Screening crystals with the rutile structure by lattice parameter c

Which of 10 crystals with the rutile structure has a lattice parameter c of 3.3868 Å, within 0.0300 Å? Each candidate is calculated in turn. The calculations use HSE06 in the unnamed plane-wave code.

The table below gives the known mean atomic mass of each candidate.

| candidate | mean atomic mass (u) |
|---|---|
| RuSe2 | 86 |
| GeO2 | 35 |
| CoGe2 | 68 |
| RuS2 | 55 |
| Ti2N | 37 |
| TiO2 | 27 |
| IrS2 | 85 |
| TiSe2 | 69 |
| RuO2 | 44 |
| VS2 | 38 |

Earlier results for crystals with the rutile structure show a trend. Those with a higher mean atomic mass mostly have a larger lattice parameter c. This guides the choice. The rule applies only to crystals with the rutile structure.

1. The opening candidate is RuS2, with a result of 3.6434 Å.
2. The result is above the target. So a crystal with a lower mean atomic mass comes next: Ti2N, at 37 u. It yields 3.0007 Å.
3. The last two results suggest, on a straight line, a mean atomic mass of about 48 u. The nearest candidate still open is RuO2 (44 u). Its result is 3.0962 Å.

After three runs, the search stops. The wanted crystal should have a mean atomic mass from 44 u to 55 u. That follows from the results and the rule used so far. No candidate left to try lies in this interval. The closest result is that of RuS2, with 3.6434 Å.